Calculations with WC in FLEUR are used to find the biaxial strain in its plane at which the minimum direct gap of Bi2Te2Se (single layer) equals 1.14 eV to within 0.01 eV. The crystal structures were relaxed with PBEsol beforehand. Only -0.8, 0, +0.8 and +1.6 % are available as settings for the runs.

Run 1 at 0 %: 1.17 eV. Too high. With one point the trend is unknown, so +1.6 % is tried next, giving 1.09 eV. By a linear estimate the target lies at about +0.60 %. The nearest setting, +0.8 %, is run next and gives 1.14 eV. The search ends here, since the result is close enough to the target. Total: three runs.